# Screening crystals that contain tungsten for a chosen effective hole mass

The aim was to find, among 11 crystals that contain tungsten, one whose effective hole mass is 0.81 mₑ to within 0.03 mₑ. I used rev-vdW-DF2 in VASP 6.6.1 and calculated one candidate at a time.

I start from the minimum direct gaps obtained in earlier calculations, which the table below gives for each candidate.

| candidate | structure | minimum direct gap (eV) |
|---|---|---|
| W2Mo2TeSe7 | Pm | 1.20 |
| W4Se5S3 | P3m1 | 1.02 |
| WMoSe4 | Pmma | 1.11 |
| W4Te5Se3 | Pm | 0.90 |
| WSeS | Pm | 1.19 |
| W4Te5Se3 | P3m1 | 0.89 |
| WMoTeS3 | Pm | 1.46 |
| W3MoO8 | Imm2 | 1.33 |
| WMoTe3S | Pmc2_1 | 0.82 |
| W4TeSe3S4 | Pm | 1.14 |
| WSeS | Cm | 1.44 |

For crystals that contain tungsten, earlier results indicate that a larger minimum direct gap mostly goes with a smaller value of effective hole mass, and I chose the candidates with this in mind. A first run for W4Te5Se3 (Pm) gives 1.18 mₑ. Since the result is too high, the next candidate has a larger minimum direct gap. I chose W4TeSe3S4 (1.14 eV), which gives 0.87 mₑ. A straight line through the last two results puts the target at a minimum direct gap of about 1.19 eV. Of the remaining candidates, WSeS (Pm) comes nearest, at 1.19 eV. It gives 0.80 mₑ. This crystal is the one I was looking for.